Goal: find the biaxial strain in the (100) plane at which the mean nearest-neighbour distance of FeCoO2 (P2/m) reaches 2.091 Å, within 0.002 Å. We run PBEsol calculations in VASP. The only settings we can calculate are -2.25, -1.5, -0.75 and 0 %.

The run at -0.75 % gives 2.075 Å.

The value so far is too low. Since stretching a crystal usually moves its atoms apart, the next run moves to 0 %, which gives 2.091 Å.

This meets the target of 2.091 Å, so no further runs are needed.